The aim is to find, among 11 crystals that contain aluminium, one with a formation energy of -3.166 eV/atom, within 0.100 eV/atom. Candidates are calculated one after another with SevenNet-l3i5 in SevenNet.

For each candidate, the volume per atom is already known from previous calculations. The table lists these values.

```
candidate,structure,volume per atom (Å³)
Al3As3N8,Pm,12.1
Cs2LiAlH6,Fm-3m,15.2
Al2SiO5,Pnma,10.7
CaHfAl2O6,Imm2,10.1
Al2BSb2As,P3m1,24.0
Hf3Nb3Al6C10,P-3m1,11.7
Al2Si,CdI2 type,15.7
SrLaAlO4,I4mm,12.9
TiAl2Mo,Amm2,15.7
GaAlAs2,Pm,23.7
TiAlBi2O6,C2/m,11.9
```

For crystals that contain aluminium, earlier results show that the formation energy is mostly higher where the volume per atom is larger. This helps in choosing which candidate to try.

1. Al3As3N8 is calculated first. The result is -0.308 eV/atom.
2. That is too high, so the next candidate has a smaller volume per atom: CaHfAl2O6, with 10.1 Å³. It gives -3.106 eV/atom.

This is the crystal the search was aiming for.